Finding the share of Sb replaced by P that gives InSb (zinc blende) a target volume per atom

We want the volume per atom of InSb (zinc blende) to come to 30.179 Å³, give or take 0.500 Å³, and we look for the share of Sb replaced by P that does this. Each run is a revPBE+D3(BJ) calculation in SIESTA 5.4.2. Keep in mind that runs are possible only at 0, 25, 50, 75 and 100 %.

The starting run at 0 % comes out at 34.981 Å³.

The first run used a setting at one end of the range, and its value came out too high. That leaves only settings on one side, so the next run uses 25 %, which gives 32.432 Å³.

Drawing a straight line through the last two points, we expect the target at about 47 %. At 50 %, the nearest setting we can use, the result is 30.033 Å³.

Since this lies within the tolerance, we stop here.

The table below lists every run described above, in the order in which it was made.

| share replaced (%) | volume per atom (Å³) |
|---|---|
| 0 | 34.981 |
| 25 | 32.432 |
| 50 | 30.033 |